The task is to find the strain along [001] under uniaxial stress that brings the volume per atom of Al2GaInSb4 (Cm) to 30.323 Å³. A deviation of up to 0.010 Å³ is accepted. We use PBEsol in Quantum ESPRESSO 7.5. We can compute results at -1, -0.5, 0, +0.5 and +1 %, and at no other setting.

The search begins at 0 %, with a result of 30.180 Å³.

A value that is too low calls for a change of setting. Since stretching a crystal usually gives it more volume, the change went toward +1 %. This gave 30.319 Å³.

This matches the target within the tolerance, so the search ends after two runs.